**Adjusting the biaxial strain in the (0001) plane to reach a set band gap in La2LuYO6 (P3m1)**

To establish the biaxial strain in the (0001) plane that gives La2LuYO6 (P3m1) a band gap of 3.352 eV (tolerance 0.007 eV), a series of PBE calculations was performed with Quantum ESPRESSO. Runs are available at -3, -2, -1 and 0 % and at no other settings.

The first run was performed at −1 % and gave 3.404 eV.

The value is too high, and one point alone does not indicate the direction of the trend. A second run at −2 % gave 3.351 eV. The search therefore converged at −2 %, with 3.351 eV, after two runs.